Which biaxial strain in the (001) plane gives SrHfO3 (Imma) an in-plane stress of 4.697 GPa, within 0.900 GPa, is determined here by calculations with PBE in GPAW. Runs could be performed at -3, -1.5, +1.5 and +3 % and at no other settings.

The search begins at -3 %, which gives -9.534 GPa.

The value so far was too low. Since more stretching needs more tensile stress, the next run moved to +1.5 %, which gave 4.070 GPa.

Since this is within the tolerance of the target value, the search was complete after two runs.